# Adjusting the biaxial strain in the (001) plane to reach a set density in Sr2HfRuO6 (C2/m)

To establish the biaxial strain in the (001) plane that gives Sr2HfRuO6 (C2/m) a density of 6.878 g/cm³ (tolerance 0.020 g/cm³), a series of PBEsol calculations was performed with Quantum ESPRESSO. Runs are available at 0, +1.5, +3 and +4.5 % and at no other settings.

At 0 %, the initial run gave a value of 7.216 g/cm³. The value obtained so far was too high. Since stretching a crystal usually lowers its density, the next run used +3 %, which gave 6.994 g/cm³.

A linear estimate based on the last two runs places the target near +4.6 %. We therefore calculated at +4.5 %, the closest available setting, and obtained 6.884 g/cm³. With this value inside the tolerance, the search was concluded.